A search among crystals that contain antimony for a crystal with a given density

This search looks among 11 crystals that contain antimony for one whose density is 5.9 g/cm³ within 0.2 g/cm³, calculating candidates one by one with PET-MAD-S 1.6 in UPET 0.3.1.

The table below gives the known mean atomic mass of each candidate.

\begin{tabular}{lr}
\hline
candidate & mean atomic mass (u) \\
\hline
Al4SbP3 (Amm2) & 40 \\
InCd2SbS4Br2 (Cm) & 75 \\
Na2SbPN4 (I-4) & 32 \\
Y3Au3Sb4 (I-43d) & 134 \\
Ga6SbAs3PN (Cm) & 67 \\
AlGa5Sb3P3 (Cm) & 69 \\
K2BiSbTe4 (C2/m) & 115 \\
InAu2Sb (P-6m2) & 158 \\
Au4Pb2SbAs3 (Cm) & 155 \\
In6SbAs2P3 (P31m) & 88 \\
AlIn2Sb2As (C2/m) & 96 \\
\hline
\end{tabular}

For crystals that contain antimony, earlier results indicate that the density is mostly higher where the mean atomic mass is higher, and the search made use of this.

Starting with Au4Pb2SbAs3, the calculated density is 9.8 g/cm³. The result is above the target, so AlIn2Sb2As, with a lower mean atomic mass of 96 u, is calculated next and gives 6.0 g/cm³. Since this result lies within the tolerance, the crystal is the one sought, and no further candidates were needed.